### Matching a target effective electron mass within crystals that contain carbon

Task: among 12 crystals that contain carbon, find one with an effective electron mass of 1.16 mₑ, within 0.02 mₑ. Method: LDA. Program: CP2K. One candidate per run.

The candidates and their minimum direct gap, as known from earlier calculations, are as follows.

| candidate | structure | minimum direct gap (eV) |
|---|---|---|
| SiPbC2 | P3m1 | 1.74 |
| SiC | zinc blende | 4.60 |
| ZnCO3 | R-3c | 4.62 |
| Si7SnC8 | Pm | 1.74 |
| Si2C3 | I-4m2 | 1.59 |
| Y2C3N6 | C2/m | 2.49 |
| Si2SnCO8 | P-4m2 | 3.51 |
| Ca3MgC4N8 | R-3m | 3.64 |
| MgCN2 | R-3m | 4.50 |
| CO2 | P6_222 | 6.49 |
| Si7PbC8 | Pm | 1.32 |
| KCdCO3F | P-6m2 | 1.84 |

Earlier results for crystals that contain carbon show a trend. Those with a larger minimum direct gap mostly have a larger effective electron mass. This guides the choice of candidates. Si7PbC8 is calculated first. The effective electron mass is 0.28 mₑ. This is too low. The next choice is ZnCO3, whose minimum direct gap is larger, at 4.62 eV. It gives 0.70 mₑ. Too low. So the next candidate has a larger minimum direct gap. This is CO2, at 6.49 eV. Result: 1.15 mₑ. The candidate CO2 gives 1.15 mₑ, which meets the target of 1.16 mₑ. The search used three runs.